Which of 12 crystals of two elements has a density of 2.105 g/cm³, within 0.500 g/cm³? We calculate the density for one candidate at a time, with r2SCAN in the unnamed plane-wave code. For guidance we use the mean atomic mass, which is known for all candidates:

```
candidate	mean atomic mass (u)
NiIr (R-3m)	125.46
CdAg2 (R-3m)	109.38
Gd2O3 (Ia-3)	72.50
BaSr (CsCl type)	112.48
BaMg4 (I4/mmm)	46.91
GaP (rock salt)	50.35
Nb3Ag (P2/m)	96.65
SrCa2 (C2/c)	55.93
MgPb (R-3m)	115.75
ZrRe2 (P6_3/mmc)	154.55
MnPt (CsCl type)	125.01
Ta3Nb2 (I4/mmm)	145.73
```

We can use a trend from earlier results: in crystals of two elements, a higher mean atomic mass usually comes with a higher density.

The first candidate is MnPt, with a density of 13.785 g/cm³. This lies above the target. A crystal with a lower mean atomic mass comes next, namely BaMg4 (46.91 u), and the result is 2.421 g/cm³. That matches 2.105 g/cm³ closely enough, and we have found our crystal.